To see at which pressure ScS (rock salt) attains an electron mean free path at 300 K of 3.8 nm, within 0.1 nm, we run a sequence of calculations with PBEsol in the unnamed code. We should keep in mind that runs can only be made at the following settings: 0, 2, 4 and 8 GPa.

We begin at 0 GPa and obtain 3.1 nm. The first run used a setting at one end of the available range, and its value came out too low. Only settings on one side remain, so the next run uses 2 GPa. It gives 3.5 nm.

A linear estimate from the last two runs puts the target at roughly 3.5 GPa. The nearest setting is 4 GPa, which gives 3.9 nm. The result is close enough to the target of 3.8 nm, and no further runs are needed.

Set out in sequence, the runs just described are as follows.

| pressure (GPa) | electron mean free path at 300 K (nm) |
|---|---|
| 0 | 3.1 |
| 2 | 3.5 |
| 4 | 3.9 |